Calculations with PBE+D3(BJ), carried out in Quantum ESPRESSO, are used to find the pressure that brings the effective electron mass of AlB3N4 (Pmm2) to 0.797 mₑ, within 0.020 mₑ. Runs exist for 0, 2, 4 and 8 GPa only.

At 0 GPa, the starting point, the result is 0.862 mₑ. Too high a value at the very first setting, which lies at one end of the range, leaves settings on one side only. Of these, 4 GPa is tried next and gives 0.671 mₑ.

Drawing a straight line through the two latest results puts the target near 1.4 GPa. At 2 GPa, the nearest setting, the result is 0.743 mₑ. No setting meets the target. Neighbouring settings 0 GPa and 2 GPa give results on either side of 0.797 mₑ, both outside the tolerance. Of the two, 2 GPa comes closest with 0.743 mₑ, and a linear interpolation places the target at about 1.1 GPa.

In the table that follows, each run is given in the order it was carried out.

| pressure (GPa) | electron mass (mₑ) |
|---|---|
| 0 | 0.862 |
| 4 | 0.671 |
| 2 | 0.743 |